**Pressure as a route to a target change in volume per atom in ZnF2 (rutile)**

The question is at which pressure the change in volume per atom of ZnF2 (rutile) reaches -2.80 %, within 0.30 %. Calculations with AM05 in Quantum ESPRESSO 7.5 answer it. Calculations are available only at 3, 6, 9 and 12 GPa, so the answer must be chosen from these settings.

Starting at 9 GPa gives -6.94 %. This is too low, and one run does not show which way to go, so a second run follows at 3 GPa. It gives -2.66 %. This meets the target of -2.80 % within the tolerance, and no further runs are needed. By interpolation, a value of precisely -2.80 % is expected near 3.20 GPa.